Task: among 12 films that contain aluminium, find one with an electron affinity of 2.8 eV ± 0.1 eV. Candidates are calculated one by one with LDA in CP2K. Prior to these calculations, all structures had been relaxed with PBEsol.

The band gap of each candidate, taken from earlier calculations, is listed below.

```
candidate,crystal structure,film,band gap (eV)
AlIn4Sb2P3(11-20),R3m,4.3 Å,1.56
Al4InAs2P3(100),Imm2,6.0 Å,0.23
Al5As4P(100),I-4,8.9 Å,0.22
Al2Ga2SbP2Cl3(100),–,"10 Å, Sb at the surface",1.23
AlAgO2(11-20),R-3m,4.3 Å,1.45
Al2Ga2InAs5(11-20),R3m,8.1 Å,1.02
AlGa2N3(11-20),P3m1,9.5 Å,1.87
ScAlN2(11-20),P3m1,5.0 Å,1.76
AlInCu2O4(10-10),P-3m1,8.0 Å,0.37
AlGa2As3(11-20),P3m1,10.1 Å,0.72
AlGaAsN(11-20),P3m1,3.5 Å,2.13
Y2ScAlO6(11-20),R-3,5.5 Å,3.60
```

For films that contain aluminium, a larger band gap has mostly been found together with a smaller electron affinity in earlier results. The next candidate was selected on this basis. Starting with AlGa2N3(11-20), an electron affinity of 4.2 eV is obtained. The value exceeds the target. A larger band gap is chosen, that of Y2ScAlO6(11-20) (3.60 eV), giving 2.8 eV. With this result the search ends, since this crystal is the one being looked for.